## Matching a target electron affinity within a set of films that contain magnesium

Out of 11 films that contain magnesium, which one has an electron affinity of 5.39 eV, to within 0.10 eV? I calculated the candidates one by one with LDA in CP2K. Before these calculations, the structures had been relaxed with a different method, PBEsol.

For each candidate we already have the band gap from earlier calculations:

```
candidate        crystal structure                    film  band gap (eV)
MgZn2O3(110)                     –  9 Å, Mg at the surface           0.68
MgSiN2(010)                 Pna2_1                  12.9 Å           3.00
Mg3ZnO4(11-20)                R-3m                   6.0 Å           1.29
MgZnO2(11-20)                 P3m1                   6.5 Å           2.13
MgCd2AsP(11-20)               P3m1                   4.2 Å           0.92
Mg2ZnO3(010)                  Immm                   8.5 Å           2.39
MgGeO3(100)                   C2/m                  10.7 Å           1.73
MgGeN2(11-20)                  R3m                   4.8 Å           0.60
Mg2SiSnN4(100)                 I-4                   9.4 Å           0.16
MgSiO3(100)                   C2/m                  12.3 Å           4.48
MgPbO3(11-20)                  R3c                   5.4 Å           0.65
```

Earlier results show that, for films that contain magnesium, those with a larger band gap mostly have a smaller electron affinity. The choice of candidates follows this.

I started with MgSiO3(100), whose electron affinity comes out as 3.72 eV. That is too low, so the next candidate should have a smaller band gap: MgZnO2(11-20), with 2.13 eV. It gives 3.94 eV. This is too low. Going to a smaller band gap leads to Mg2SiSnN4(100), at 0.16 eV, which gives 5.43 eV. That is within tolerance, so this crystal is the answer to the search.